Calculations with r2SCAN in the unnamed plane-wave code were used to find the pressure giving Sr2CaF6 (Immm) a minimum direct gap of 8.4 eV, within 0.1 eV. Relaxation of the structures had been done with PBEsol, ahead of the calculations listed here. The set of settings was fixed in advance at 0, 5, 10 and 15 GPa, so runs could be made at these values only.

The search began at 0 GPa, which gave 7.8 eV. With the first run already at the end of the available settings and its result too low, only one side was left to search. The run at 5 GPa followed and gave 8.2 eV. The last step had gone the right way but not far enough, so the next run was made further on, at 10 GPa. It gave 8.4 eV. The value lay within the tolerance, which ended the search.